Matching a target gap between filled and empty levels within chlorine-doped crystals that contain fluorine

The search covers 10 chlorine-doped crystals that contain fluorine for a gap between filled and empty levels of 3.98 eV, within 0.10 eV. Each candidate is run separately with PBEsol in Quantum ESPRESSO 7.5.

Earlier calculations give the distance to the site's neighbours of each candidate:

```json
[
  {"candidate": "BaBrF", "crystal structure": "P4/nmm", "defect": "Cl-doped, cell of 24 atoms", "mean distance to neighbours (Å)": 3.35},
  {"candidate": "KBe2BO3F2", "crystal structure": "R32", "defect": "Cl-doped, cell of 36 atoms", "mean distance to neighbours (Å)": 2.04},
  {"candidate": "LiF", "crystal structure": "wurtzite", "defect": "Cl-doped, cell of 36 atoms", "mean distance to neighbours (Å)": 2.25},
  {"candidate": "AlF3", "crystal structure": "R-3c", "defect": "Cl-doped, cell of 32 atoms", "mean distance to neighbours (Å)": 2.19},
  {"candidate": "K9Te3H2F", "crystal structure": "P-3m1", "defect": "Cl-doped, cell of 30 atoms", "mean distance to neighbours (Å)": 3.59},
  {"candidate": "RbF", "crystal structure": "rock salt", "defect": "Cl-doped, cell of 32 atoms", "mean distance to neighbours (Å)": 3.03},
  {"candidate": "Al2GaF9", "crystal structure": "Cmmm", "defect": "Cl-doped, cell of 24 atoms", "mean distance to neighbours (Å)": 2.18},
  {"candidate": "PbF2", "crystal structure": "fluorite", "defect": "Cl-doped, cell of 24 atoms", "mean distance to neighbours (Å)": 2.74},
  {"candidate": "Rb2SiF6", "crystal structure": "Fm-3m", "defect": "Cl-doped, cell of 36 atoms", "mean distance to neighbours (Å)": 2.25},
  {"candidate": "PbBrF", "crystal structure": "P4/nmm", "defect": "Cl-doped, cell of 24 atoms", "mean distance to neighbours (Å)": 3.37}
]
```

Among chlorine-doped crystals that contain fluorine, those whose distance to the site's neighbours is larger have mostly shown a smaller gap between filled and empty levels in earlier results. The search uses this as a guide.

The first candidate, Cl-doped KBe2BO3F2, gives 5.75 eV. To come down, the next choice is Cl-doped PbF2, whose distance to the site's neighbours of 2.74 Å is larger. It gives 4.02 eV. The result meets the target of 3.98 eV, which ends the search with this crystal.